Finding the pressure at which In7Au4Sb (Amm2) reaches a target change in volume per atom

Calculations with PBEsol in GPAW 26.7.0 were used to determine the pressure at which In7Au4Sb (Amm2) attains a change in volume per atom of −3.554 %, within 0.200 %. Within this study, runs can be made at 1, 2, 3 and 4 GPa and at no other setting.

Starting from 4 GPa, we obtain −4.666 %.

3 GPa was tried next, because the first run, made at the end of the range of settings, gave a value that was too low and left candidates on one side only. It gave −3.602 %.

This lies within the tolerance, and the search for −3.554 % ended after two runs.